I want to find, among 13 crystals that contain oxygen, one with a density of 4.9 g/cm³, within 0.2 g/cm³. I compute the candidates one after another with PBE in VASP.

The table lists the known mean atomic mass of each candidate.

```
candidate          structure  mean atomic mass (u)
CaGeCO                  P3m1                  35.2
NaCuO                 I4/mmm                  34.2
RhIrO4                  Cmmm                  59.9
La2AlNiO6                R-3                  45.9
Ba2Sn3PbO9            P4/mmm                  65.5
YMgGaO4                 I4mm                  35.3
ScZn3InO6                R3m                  41.1
CaRuO3      cubic perovskite                  37.8
LaYCr2O6                  R3                  42.8
TaNiO4                  Cmmm                  50.6
BiSbSe2O2               Cmmm                  86.8
SiGeSn6O16              Immm                  44.5
TaBO4               I4_1/amd                  42.6
```

Among crystals that contain oxygen, a higher mean atomic mass has mostly gone with a higher density in earlier results. I let this guide my choice. I begin with BiSbSe2O2 and obtain a density of 6.7 g/cm³. The last value is too high. I continue with Ba2Sn3PbO9, whose mean atomic mass of 65.5 u is lower, and get 7.5 g/cm³. The result for Ba2Sn3PbO9 went against the expected direction, so the mean atomic mass is not all that matters. I carry on with the search. Since the result exceeds the target, I choose TaBO4, with a lower mean atomic mass of 42.6 u. It yields 7.8 g/cm³. For TaBO4, the value went the wrong way, contrary to the rule of thumb, so the mean atomic mass does not decide everything. I go on. Since the result exceeds the target, I choose NaCuO, with a lower mean atomic mass of 34.2 u. It yields 3.6 g/cm³. From a straight line through the previous two points, I expect the target at a mean atomic mass of roughly 36.8 u. I calculate CaRuO3 (37.8 u), the nearest one left, and obtain 5.2 g/cm³. The linear estimate points to a mean atomic mass of about 37.1 u. I take YMgGaO4, whose mean atomic mass of 35.3 u is nearest among the remaining ones, and get 5.0 g/cm³. This is the crystal sought. The search is complete.